Progress on finding a wanted change in volume per atom among point defects in crystals that contain oxygen

This report follows a search among 9 point defects in crystals that contain oxygen. The target is a change in volume per atom of 15.45 % within 0.10 %, and we calculate each candidate with MACE-MPA-0 in MACE 0.3.16.

Earlier calculations provide the distance to the site's neighbours of each candidate, listed below.

```
candidate  crystal structure                      defect  mean distance to neighbours (Å)
Zr2HfTiO8                I-4  Bi-doped, cell of 48 atoms                             2.26
La2O3                  P-3m1  Hf-doped, cell of 30 atoms                             2.23
Si3SnO8                 Immm  Bi-doped, cell of 48 atoms                             2.09
Ba2LiOsO6              Fm-3m                     16.7% S                             2.40
Si2GeO6                   C2                     4.17% H                             1.68
BaZrO3      cubic perovskite  Bi-doped, cell of 40 atoms                             2.24
Zn2CdO3                 Imm2  Cu-doped, cell of 30 atoms                             2.01
YGaO3                 P6_3cm  Zn-doped, cell of 30 atoms                             2.14
ZrHf3O8                 Pmm2  Ta-doped, cell of 24 atoms                             1.94
```

For point defects in crystals that contain oxygen, earlier results show that the change in volume per atom mostly rises with the distance to the site's neighbours, with a larger distance to the site's neighbours giving a larger change in volume per atom. This steers the search.

We start with Bi-doped Si3SnO8, which gives 1.61 %.

Too low. We therefore turn to Bi-doped Zr2HfTiO8, whose distance to the site's neighbours is larger at 2.26 Å, and obtain 2.02 %.

To bring the value up, we take Ba2LiOsO6 with 16.7% S, a crystal with a larger distance to the site's neighbours of 2.40 Å. The result is 15.41 %.

This crystal is the one the search looks for, so it ends here.